# Finding the share of V replaced by Zn at which ZrV2 (cubic Laves) reaches a target density

I looked for the share of V replaced by Zn that brings the density of ZrV2 (cubic Laves) to 7.04 g/cm³, within 0.04 g/cm³, using PBE in GPAW 26.7.0 and trying one setting after another. The settings open to us are 0, 25, 50, 75 and 100 %, and no other values can be run.

My starting point was 25 %, and the result there was 6.64 g/cm³. It was too low, and without a second point I had no idea which way to go, so I ran 0 % as well, giving 6.44 g/cm³. The last two runs, joined by a straight line, point to about 75 %. I ran the nearest setting available, 75 %, which came out at 7.02 g/cm³. This run, at 75 %, gave 7.02 g/cm³, which is close enough to 7.04 g/cm³, and so three runs were enough.